### The minimum direct gap of AlGaSbAs (R3m) as a function of strain along [0001] under uniaxial stress

At which strain along [0001] under uniaxial stress does the minimum direct gap of AlGaSbAs (R3m) reach 0.363 eV, within 0.004 eV? We answer this with PBEsol calculations in GPAW 26.7.0. The calculations can be set up for the following settings and no others: 0, +0.5, +1 and +1.5 %.

The first run, at 0 %, gives 0.414 eV. The first result, taken at an end of the range, was too high. This leaves only one direction open. Running with +0.5 % gives 0.391 eV.

A straight line through the last two runs reaches the target at about +1.11 %. The nearest available setting is +1 %, which gives 0.363 eV. The result lies within the tolerance, and the target of 0.363 eV is met after three runs.

Below, the runs described above are listed in the order they were made.

```
strain (%)	minimum direct gap (eV)
0	0.414
0.5	0.391
1	0.363
```